Which of 12 crystals of space group P-4m2 has a shear modulus of 183.2 GPa, within 7.0 GPa? We calculate the shear modulus for one candidate at a time with LDA in SIESTA. Earlier calculations give the mean nearest-neighbour distance of each candidate:

```
candidate,mean nearest-neighbour distance (Å)
InAlSb2,2.6998
ZnCdO2,2.0111
LiAgSnN2,2.1562
LiAgGeN2,2.0141
LiAgPbN2,2.2566
Cu2BrCl,2.3035
Cd2SeS,2.5350
GaBP2,2.0982
AlInAs2,2.5023
FeCoTe2,2.4525
AlBN2,1.6809
B2AsN,1.7623
```

Earlier results for crystals of space group P-4m2 link the two properties: a larger mean nearest-neighbour distance usually means a lower shear modulus. We use this to choose. We start with LiAgPbN2, which gives 35.3 GPa. This lies below the target. We move to a smaller mean nearest-neighbour distance and pick AlBN2 (1.6809 Å). It gives 192.5 GPa. A linear estimate from the last two points gives a mean nearest-neighbour distance of about 1.7150 Å. Of those left, B2AsN comes nearest, with 1.7623 Å. It gives 183.8 GPa. This crystal fits. No further candidate is needed.